Pressure needed for a chosen density of states near the Fermi level in HfCo2 (cubic Laves)

The aim here is to find the pressure at which HfCo2 (cubic Laves) has a density of states near the Fermi level of 1.19 states/eV per atom, give or take 0.01 states/eV per atom. Each run uses LDA in VASP. The available settings are limited to 0, 3, 6, 9 and 12 GPa.

At 0 GPa, the first result is 1.26 states/eV per atom. Run one used an extreme setting, and its value was too high. That leaves settings on one side only, and 6 GPa comes next, giving 1.22 states/eV per atom. The result moved toward the target without reaching it, so 9 GPa comes next. It gives 1.19 states/eV per atom. This is close enough to 1.19 states/eV per atom, and the search ends.